A maximum atomic spin moment of 1.78 μB, to within 0.10 μB, is sought among 8 crystals that contain potassium. One candidate at a time is calculated with PBE in SIESTA 5.4.2. All crystal structures had first been relaxed with PBEsol before the values were calculated. Earlier calculations have given the density of states near the Fermi level for every candidate. These values are collected below.

| candidate | structure | DOS within 0.2 eV of the Fermi level (states/eV per atom) |
|---|---|---|
| Rb2KVF6 | Fm-3m | 0.755 |
| K2MnCuF6 | Fm-3m | 0.171 |
| KMnIrAs2 | I-4m2 | 0.331 |
| K2LiMnF6 | Fm-3m | 0.439 |
| K2MnAgF6 | Fm-3m | 0.204 |
| KVCuN2 | P-4m2 | 0.344 |
| KFe2As2 | I4/mmm | 0.817 |
| K2MnAuF6 | Fm-3m | 0.145 |

Earlier results for crystals that contain potassium show that a higher density of states near the Fermi level mostly goes with a smaller maximum atomic spin moment. This is used to guide the choice of candidates.

1. The first crystal calculated is K2MnAuF6, with a maximum atomic spin moment of 3.71 μB.
2. As the value lies above the target, K2LiMnF6 is selected, having a higher density of states near the Fermi level of 0.439 states/eV per atom. It gives 3.58 μB.
3. Since the result is too high, a higher density of states near the Fermi level is required. The candidate KFe2As2 (0.817 states/eV per atom) gives 0.89 μB.
4. A straight line through the last two results puts the target at a density of states near the Fermi level of about 0.692 states/eV per atom. Of the remaining candidates, Rb2KVF6 comes nearest (0.755 states/eV per atom) and gives 1.81 μB.

The search is ended here, since this crystal is the one sought. It was found after four runs.